At what pressure does the effective electron mass of CaSiO3 (cubic perovskite) reach 0.428 mₑ, to within 0.003 mₑ? We answer this with calculations using LDA in ABINIT. The runs are restricted to 0, 3, 6 and 9 GPa, and no other settings can be used.

We start at 9 GPa, which gives 0.532 mₑ.

At the extreme setting the value is too high. With no setting further out to try, the search has to continue on the opposite side, and 3 GPa is the next candidate. Its result is 0.429 mₑ.

The target of 0.428 mₑ is met within the tolerance, and the search ends here.